# Looking for the right formation energy among crystals of space group Fm-3m

Which of 9 crystals of space group Fm-3m has a formation energy of -3.25 eV/atom, within 0.09 eV/atom? To find out, we calculate the formation energy with r2SCAN in VASP 6.6.1, one candidate at a time.

We can start from earlier results, which give the following values of mean nearest-neighbour distance for the candidates.

```
candidate	mean nearest-neighbour distance (Å)
CaPbF6	2.09
Na2PdF6	2.09
ZrCoF6	2.01
Cs2SnBr6	2.91
Ca6SiBiN2	2.62
Rb2TaNbO6	2.19
K2AuPCl6	2.67
K2NbSbO6	2.16
Ba2TiTaO6	2.19
```

For crystals of space group Fm-3m, earlier results show that mean nearest-neighbour distance and formation energy tend to rise together: a larger mean nearest-neighbour distance mostly means a higher formation energy. We use this to pick the next candidate.

We start with K2AuPCl6, which comes out at -1.12 eV/atom. The result is above the target, so we turn to a crystal with a smaller mean nearest-neighbour distance, namely CaPbF6 (2.09 Å), which gives -2.91 eV/atom. That is too high, so the next pick has a smaller mean nearest-neighbour distance: ZrCoF6, at 2.01 Å. It gives -3.30 eV/atom. This crystal fits the target of -3.25 eV/atom, and the search ends here.